We sought the strain along [001] under uniaxial stress at which the transverse strain of W3Mo5N8 (C2/m) reaches -0.51 %, within 0.05 %, using PET-OMat-S calculations in UPET 0.3.1. Within this study, runs can be made at -2, -1, +1 and +2 % and at no other setting.

At +1 %, the initial calculation yields -0.26 %. At this stage the result was too high. It is known that a crystal that is stretched in one direction usually shrinks across it, so +2 % was chosen next, giving -0.52 %. This lies within the tolerance, and the search for -0.51 % ended after two runs. The interpolated setting for exactly -0.51 % is about +1.96 %.